Search for a target effective hole mass in a set of crystals of space group R-3m

Among 9 crystals of space group R-3m, a crystal with an effective hole mass of 0.33 mₑ, within 0.06 mₑ, is sought. The candidates are calculated individually with rev-vdW-DF2 in Quantum ESPRESSO 7.5. For each candidate, the band gap has already been calculated. These values are as follows.

```
candidate  band gap (eV)
AlSiSe               1.2
SnPbCl4              2.3
SnPbI4               1.9
MgCl2                5.3
AlSiTe               0.9
ZrNCl                1.7
La2Te2S              0.9
Pb3P2O8              3.3
MgPbI4               1.5
```

Previous calculations on crystals of space group R-3m show that a larger effective hole mass is mostly found together with a larger band gap. The next candidate is chosen with this in mind.

MgCl2 is calculated first. Its effective hole mass is 1.22 mₑ.

Being too high, the last result points to a smaller band gap. Pb3P2O8, with 3.3 eV, is calculated next and gives 1.77 mₑ.

Against expectation, Pb3P2O8 gives a value further from the target. Band gap evidently does not decide the outcome alone, and the search proceeds. Since the value exceeds the target, the next candidate has a smaller band gap. This is AlSiTe (0.9 eV), which yields 0.30 mₑ.

This crystal therefore meets the requirement, and the search concludes after three runs.